**Tuning the band gap of SnSiO4 (P2_1/c) by pressure**

At which pressure does the band gap of SnSiO4 (P2_1/c) reach 4.16 eV, within 0.02 eV? HSE06@PBE calculations in GPAW answer this. Structures were relaxed beforehand with PBEsol. No setting other than 0, 2, 4 and 8 GPa can be run.

Starting point: 2 GPa, giving 4.07 eV. The value is too low, and with only one run the direction is open, so a second run is made at 0 GPa. Result: 3.98 eV. From a straight line through the last two points, the target lies at about 4.0 GPa. At 4 GPa, the nearest available setting, the run gives 4.17 eV. Done: 4 GPa gives 4.17 eV, within the tolerance.